We looked for the biaxial strain in the (10-10) plane at which YScInN3 (P3m1) has a volume per atom of 12.949 Å³, to within 0.030 Å³, using PBEsol in ABINIT. Runs were only possible at -1.6, -0.8, 0, +0.8 and +1.6 %.

We started at 0 %, which gave 12.659 Å³.

Because stretching a crystal usually gives it more volume and the last result was too low, the next setting followed directly: +0.8 %. Its run gave 12.800 Å³.

The last two runs, joined by a straight line, pointed to about +1.65 %. The next run was at +1.6 %, the nearest available setting, and gave 12.941 Å³.

This was within the tolerance, so the search ended after three runs.